Al3Ga3As2N4 (Pmm2): adjusting the strain along [010] under uniaxial stress to match a given volume per atom

Here is a search problem. For Al3Ga3As2N4 (Pmm2), at which strain along [010] under uniaxial stress does the volume per atom come to 14.13 Å³ within 0.01 Å³? The runs use PET-MAD-S 1.6 in UPET. The available settings are limited to -1, 0, +1 and +2 %.

The first run, at 0 %, gives 14.08 Å³. With the result too low, we use a piece of physics: stretching a crystal usually gives it more volume. That puts the next setting at +2 %, and the calculation gives 14.18 Å³.

From the last two results, a straight line suggests about +1.0 %. So we try +1 %, the nearest available setting. The result is 14.13 Å³. That is within the tolerance of the target, so no further runs are needed.

The runs described above are summarised below, from first to last.

```
strain (%),volume per atom (Å³)
0,14.08
2,14.18
1,14.13
```